For ZrTiN2 (P4/mmm), we searched for the pressure at which the volume per atom equals 10.967 Å³ to within 0.020 Å³, using PBE as implemented in SIESTA 5.4.2. The setting can take only the values 0, 2, 4 and 8 GPa, and no other values were available for the calculations.

The first run, at 0 GPa, gives 11.058 Å³.

At this point the value is too high. It is known that pressure lowers the volume per atom. Following this, we chose 2 GPa, which gives 10.973 Å³. With this, the target of 10.967 Å³ is met within the tolerance, and the search is finished after two runs.